## Adjusting the biaxial strain in the (001) plane until NbMoN2 (Cm) has the required strain normal to the plane

I looked for the biaxial strain in the (001) plane at which the strain normal to the plane of NbMoN2 (Cm) hits −0.6 % (tolerance 0.1 %), using PBEsol in Quantum ESPRESSO 7.5. Runs are only available at -2, -1, +1 and +2 %.

Starting at −1 %: 0.7 %. The value is too high, and since a crystal that is stretched in a plane usually gets thinner across it, the next run uses +1 %. It gives −0.7 %. So the answer is +1 %, giving −0.7 % for a target of −0.6 %, found in two runs. For exactly −0.6 %, interpolation gives about +0.86 %.